Which strain along [11-20] under uniaxial stress brings the mean nearest-neighbour distance of Pt6Si2Ge (P-62m) to 2.4213 Å? We accept results within 0.0006 Å. Each run is done with VASP at the PBEsol level. Only the settings -3, -2, -1 and 0 % are available for runs.

The search begins at 0 %, with a result of 2.4308 Å. The search stands at a value that is too high. It is known that stretching a crystal usually moves its atoms apart. Following that, the next setting is -1 %. It gives 2.4259 Å. A linear estimate from the last two points puts the target near -1.9 %. We run -2 %, the closest setting. It gives 2.4214 Å. The target is met at -2 %, which gives 2.4214 Å. The search took three runs.